GFN1-xTB calculations in tblite, one candidate at a time, are used to find which of 13 crystals that contain sulfur has a density of 6.8 g/cm³ to within 0.2 g/cm³.

Known mean atomic mass of each candidate:

```
candidate          mean atomic mass (u)
W3SeS5 (Cm)                          88
Nb5Se2S2 (C2/m)                      76
W2SeS3 (Pmc2_1)                      90
TiS2 (Fd-3m)                         37
HfW3Se4S4 (P-6m2)                    98
WS2 (CdI2 type)                      83
AgMo6S8 (R-3)                        63
W2Se3S (P3m1)                       106
ZrS2 (I4_1/amd)                      52
ZrW3S8 (P-6m2)                       75
Nb2Mo2Se5S (Pm)                      80
WS3 (Imma)                           70
NbWMoS6 (P1)                         63
```

The choice of candidates follows a trend seen earlier for crystals that contain sulfur. Those with a higher mean atomic mass mostly have a higher density.

1. First candidate: W3SeS5, density 8.5 g/cm³.
2. Too high, so a crystal with a lower mean atomic mass is next: WS3 (mean atomic mass 70 u). It gives 6.0 g/cm³.
3. A straight line through the last two results puts the target at a mean atomic mass of about 76 u. Nearest remaining: Nb5Se2S2 (76 u), which gives 7.2 g/cm³.
4. Drawing a straight line through the last two results gives about 74 u for the mean atomic mass. Of those left, ZrW3S8 (75 u) is nearest: 6.9 g/cm³.

This crystal matches the target within the tolerance, which ends the search after four runs.